Selection of a crystal from crystals of space group P-4m2 by its band gap

A band gap of 1.91 eV, with a tolerance of 0.09 eV, is to be found among 11 crystals of space group P-4m2. Each candidate is calculated separately with AM05 in SIESTA 5.4.2.

For each candidate, formation energy is already known from earlier calculations and is listed here:

```
candidate,formation energy (eV/atom)
Mg2SeS,-1.311
HfTiO4,-3.259
Cd2SeS,-0.603
Al2GaInSb4,-0.105
Ge3Sn,0.040
Al4AsP3,-0.499
Mg2TeS,-1.054
Al2GaInN4,-0.873
HfGeO4,-2.374
Hg2SeS,-0.350
Rb3K3Cu2O2,-0.345
```

The choice was guided by a trend seen in earlier results for crystals of space group P-4m2: a higher formation energy mostly comes with a smaller band gap.

1. A first calculation for Mg2SeS yields 2.90 eV.
2. The value is too high. A candidate with a higher formation energy, Hg2SeS at -0.350 eV/atom, was calculated next and yields 0.00 eV.
3. Taking the last two results as a straight line, the target corresponds to a formation energy of roughly -0.983 eV/atom. Mg2TeS (-1.054 eV/atom) is the nearest remaining candidate, and 1.92 eV is obtained for it.

This is therefore the crystal that was being looked for, with the target of 1.91 eV met within tolerance.